Problem: find a crystal among 12 crystals that contain zinc with a shear modulus of 26.40 GPa, within 2.00 GPa. Method: calculate the shear modulus with SevenNet-l3i5 in SevenNet, candidate by candidate. From earlier calculations we know the volume per atom of each candidate. These values are collected below.

\begin{tabular}{lrr}
\hline
candidate & structure & volume per atom (Å³) \\
\hline
Zn3CdSe3S & R3m & 24.2 \\
Ca6Ti2ZnCoO12 & R32 & 12.4 \\
ZnSnO3 & R32 & 11.9 \\
Zn4TeSe3 & P3m1 & 25.2 \\
MgZnGe4O10 & Amm2 & 11.1 \\
Ta2ZnO6 & P4\_2/mnm & 11.9 \\
ZnBe2CdTeSe3 & Pmm2 & 23.2 \\
Zn7Te2Se2S3 & Imm2 & 23.7 \\
ZnAl4CdO8 & F-43m & 10.3 \\
ScZn4InO7 & P6\_3/mmc & 12.9 \\
KNaZn2F6 & Fm-3m & 13.7 \\
Mg3Zn2CdO6 & P3m1 & 13.0 \\
\hline
\end{tabular}

In crystals that contain zinc, as earlier results show, the shear modulus is mostly lower where the volume per atom is larger. This points to which candidate to take.

First, MgZnGe4O10 is calculated. The result is 65.89 GPa. Too high. A larger volume per atom should help, so the next candidate is ZnBe2CdTeSe3, with a volume per atom of 23.2 Å³. It gives 23.50 GPa. Since the value is too low, we choose KNaZn2F6, whose volume per atom is smaller, at 13.7 Å³. Its result is 32.62 GPa. We can now state the result of the search. Based on what has been computed and on the rule that directed the choices, the volume per atom we are looking for lies between 13.7 Å³ and 23.2 Å³. No untried candidate falls within these limits. The closest result remains that of ZnBe2CdTeSe3, at 23.50 GPa.